For GaInO3 (Cm), the question is which strain along [010] under uniaxial stress gives a uniaxial stress of -2.0 GPa within 0.4 GPa. Each run is a PBEsol calculation in the unnamed code. The answer is limited to the computed settings, which are -2, -1, +1 and +2 %.

First run: +1 %, giving 2.1 GPa.

The last result is too high. As more stretching needs more tensile stress, the next candidate is -1 %, whose run gives -2.2 GPa.

The run at -1 % gives -2.2 GPa, which meets the target of -2.0 GPa.

The runs, interpolated, place exactly -2.0 GPa near -0.91 %.